### Screening crystals that contain selenium for a target volume per atom

Among 13 crystals that contain selenium, a crystal with a volume per atom of 26.66 Å³, within 0.30 Å³, was sought. Candidates were calculated one after another with PBE+D4 in CP2K.

The following table lists the known mean atomic mass of each candidate.

```
candidate     structure  mean atomic mass (u)
ZnCdTeSe           Pmm2                    96
Zn3CdSe4           Amm2                    78
GaSe          NiAs type                    74
GaSe           P6_3/mmc                    74
Cu2AuAsSe2S2       Cmm2                    78
GaInSe2             R3m                    86
GaSe              P-6m2                    74
In2SeS            P-3m1                    85
Hg4Te3Se          P-43m                   158
MgSe          rock salt                    52
CdSe          rock salt                    96
Cd6Se5S            P3m1                    92
Cu2AuAsSe3S          Cm                    83
```

Earlier results for crystals that contain selenium showed that those with a higher mean atomic mass mostly had a larger volume per atom, and this guided the choice of candidates.

Starting with MgSe, the volume per atom was found to be 20.64 Å³. Since the result was too low, the next candidate was chosen with a higher mean atomic mass. This was GaInSe2 (86 u), which gave 26.84 Å³. This crystal therefore matched the target of 26.66 Å³, and the search was complete after two runs.